We look for the pressure that gives Nb2PbBi2O9 (I4/mmm) a lattice parameter a of 3.890 Å, to within 0.003 Å, using PBE+D3(BJ) in VASP 6.6.1. The only settings we can calculate are 0, 4, 8 and 16 GPa.

We begin with 0 GPa, which yields 3.925 Å. We know that pressure usually shortens the lattice parameters. With the value too high, the next setting is 8 GPa, and it returns 3.892 Å. That is within the tolerance. The search takes two runs in total.